Finding the biaxial strain in the (001) plane at which Si2GeO6 (C2) reached a chosen band gap

This search looked for the biaxial strain in the (001) plane that gave Si2GeO6 (C2) a band gap of 4.680 eV, within 0.005 eV. The band gap was calculated with PBEsol, using VASP. Runs were possible only at the settings 0, +1, +2 and +3 %, so the calculations were limited to these values.

The first setting tried was +3 %, and the result was 4.575 eV.
Since the first run had been at the end of the available settings and its value was too low, the remaining candidates all lay on one side. Running +1 % next gave 4.646 eV.
A linear estimate based on the last two runs gave about 0.0 %. The run at the nearest available setting, 0 %, gave 4.678 eV.
This met the target of 4.680 eV within the tolerance, so the search was complete.